Our goal is an elastic constant C12 of 141.4 GPa, within 5.0 GPa, among 10 crystals that contain lead. We run PET-OMat-S in UPET on one candidate at a time. We start from the mean nearest-neighbour distance of each candidate, which earlier calculations provide. The table shows the values.

```
candidate  structure  mean nearest-neighbour distance (Å)
VPbAsN          P3m1                                 2.26
LiMg10Pb       P-62m                                 3.16
GePb4C3        P-4m2                                 2.40
Si5PbN8          I-4                                 1.77
Pb6SeS5        P-3m1                                 3.01
BaPb2S3        P-3m1                                 3.06
Pb3TeSeS        P3m1                                 3.09
Ge3Pb           P3m1                                 2.60
ZnPbS2         P-4m2                                 2.52
KPb2Br5       I4/mcm                                 3.05
```

Earlier results for crystals that contain lead show that those with a larger mean nearest-neighbour distance mostly have a lower elastic constant C12. We use this to guide the choice. We start with Ge3Pb, which gives 29.7 GPa. To bring the result up, we choose Si5PbN8, whose mean nearest-neighbour distance of 1.77 Å is smaller. Its result is 153.7 GPa. Too high. We pick VPbAsN, whose mean nearest-neighbour distance is larger at 2.26 Å, and obtain 108.6 GPa. After three runs, the search ends without a match. Going by the results so far and the rule we used to choose candidates, the crystal we want should have a mean nearest-neighbour distance between 1.77 Å and 2.26 Å, but none of the untried candidates falls in that range. The closest result was the one for Si5PbN8, at 153.7 GPa.